Our goal is a crystal with an elastic constant C44 of 140.49 GPa, allowing 4.00 GPa either way. There are 8 crystals that contain nitrogen to choose from, and each calculation, done with PBEsol in the unnamed plane-wave code, covers one of them.

We start from the volume per atom of the candidates, which earlier calculations provide:

```
candidate	structure	volume per atom (Å³)
Y2GaN3	P3m1	15.7
HfMoN	P3m1	13.5
Zr2NbCN2	I4mm	11.6
V3MoN4	P-6m2	8.7
Ti3VAl2N2	P3m1	12.5
Gd2BiN	P4/nmm	23.3
Zn2InN	R-3m	14.7
ZrHfTi2N4	I-4m2	10.6
```

Among crystals that contain nitrogen, a larger volume per atom has mostly gone with a lower elastic constant C44 in earlier results, which tells us where to look.

1. We start with V3MoN4, which gives 260.09 GPa.
2. Too high a result points to a larger volume per atom, and Y2GaN3, at 15.7 Å³, is calculated next, yielding 48.17 GPa.
3. Drawing a straight line through the last two points, we expect the target near a volume per atom of 12.7 Å³. The closest candidate left is Ti3VAl2N2, at 12.5 Å³. Its result is 139.84 GPa.

This crystal fits the target, and the search is done.